The question here is which of 11 crystals that contain silicon has an effective electron mass of 0.20 mₑ, within 0.01 mₑ. The effective electron mass is calculated for one candidate at a time with PBE in VASP.

Listed in the following table is the band gap of each candidate, as obtained in earlier calculations.

| candidate | structure | band gap (eV) |
|---|---|---|
| Si14GeSn | P-42m | 0.3 |
| SiCO4 | Cc | 6.5 |
| Si2GeSnO8 | Pm | 2.0 |
| Si2GeSn2CN8 | Pm | 1.0 |
| SiGeSn2O8 | Immm | 1.1 |
| SnSiO4 | Pmn2_1 | 1.7 |
| Zr3Si3N8 | P-6 | 2.1 |
| ZrSi3Ge2N8 | Pm | 2.3 |
| Au2SiS3 | Cc | 1.5 |
| ZrHfSi2O8 | P2 | 3.7 |
| Cd2SiGeO6 | R3 | 1.8 |

Among crystals that contain silicon, a larger band gap has mostly gone with a larger effective electron mass in earlier results, and the choice of candidates follows this.

Starting with ZrSi3Ge2N8, the calculation gives 0.46 mₑ.

Since the value is too high, a crystal with a smaller band gap is chosen next. This is SiGeSn2O8, with 1.1 eV, and it gives 0.21 mₑ.

Since the result is close enough to the target of 0.20 mₑ, this is the crystal sought, found after two runs.